We sought, among 13 crystals that contain cobalt, one with a formation energy of −0.32 eV/atom, within 0.02 eV/atom. The formation energy was calculated for one candidate at a time, using PBE in the unnamed code. As a starting point, the following table gives the mean nearest-neighbour distance of each candidate from earlier calculations.

| candidate | mean nearest-neighbour distance (Å) |
|---|---|
| FeCo6Ni5 (P3m1) | 2.47 |
| CoPdRuSi6 (P3m1) | 2.37 |
| FeCo3 (Pmm2) | 2.49 |
| ZrCo6Si3Ge3 (P-6m2) | 2.40 |
| Fe7Co4Pt3 (P4/mmm) | 2.54 |
| CoPdSiGe (P2_1) | 2.37 |
| CoCu (P2/m) | 2.46 |
| Co2Si (Pnma) | 2.30 |
| In4Co6AgPd (Pmm2) | 2.56 |
| Ti4Co3Ni (Im-3m) | 2.59 |
| CoNiSi4 (Fd-3m) | 2.32 |
| MnCo6Ni5 (P3m1) | 2.46 |
| Ti4CrFe2Co (R3m) | 2.55 |

The choice of the next candidate was based on earlier results for crystals that contain cobalt, in which a larger mean nearest-neighbour distance mostly accompanies a higher formation energy. For FeCo3, the first candidate, the calculated formation energy is 0.05 eV/atom. With the value above the target, we turned to CoPdRuSi6, whose mean nearest-neighbour distance is smaller at 2.37 Å, giving −0.32 eV/atom. Accordingly, this is the crystal being sought, found after two runs.